Maximum zone-centre phonon frequency without LO shift across crystals of space group P4/mmm: finding a match to the target

Here 8 crystals of space group P4/mmm are screened for a maximum zone-centre phonon frequency without LO shift of 213 cm⁻¹, with a tolerance of 10 cm⁻¹, by calculating one candidate after the other with PBEsol in VASP 6.6.1.

From earlier calculations, the mean nearest-neighbour distance of each candidate is already known:

```
candidate  mean nearest-neighbour distance (Å)
NbWMo2                                  2.7430
ZnNi                                    2.4833
CdSnTe2                                 3.0669
TaNbIr2                                 2.7809
LiInPt2                                 2.7545
TiMoN2                                  2.1235
TiTaMo2                                 2.7374
CsGeBrCl2                               2.8525
```

The choice of candidates is guided by earlier results for crystals of space group P4/mmm, in which a larger mean nearest-neighbour distance has mostly gone together with a lower maximum zone-centre phonon frequency without LO shift. For the first candidate, TiTaMo2, the calculated maximum zone-centre phonon frequency without LO shift is 284 cm⁻¹. Being too high, this calls for a candidate with a mean nearest-neighbour distance that is larger. CsGeBrCl2, at 2.8525 Å, gives 101 cm⁻¹. The last two results, joined by a straight line, suggest a mean nearest-neighbour distance of about 2.7821 Å. That makes TaNbIr2 the next choice, with 2.7809 Å, and it returns 226 cm⁻¹. Unfortunately this one ends without a hit. Every result so far, read together with the rule that steered the search, points to a mean nearest-neighbour distance between 2.7809 Å and 2.8525 Å, and none of the candidates we haven't tried yet lies in that range. For the record, TaNbIr2 came closest to 213 cm⁻¹ with 226 cm⁻¹.